**On the biaxial strain in the (0001) plane needed for a given minimum optical phonon frequency in ZrMoN2 (P-6m2)**

For ZrMoN2 (P-6m2), the aim is a minimum optical phonon frequency of 109 cm⁻¹, within 1 cm⁻¹, and the biaxial strain in the (0001) plane needed for it is sought through calculations with vdW-DF-cx in SIESTA. Runs could be performed at -0.5, 0, +0.5 and +1 % and at no other settings.

At 0 %, the first run yields 122 cm⁻¹.

With the result too high and no direction yet known, a second run is made at -0.5 %, giving 108 cm⁻¹.

That result is within the tolerance, and no further runs were needed.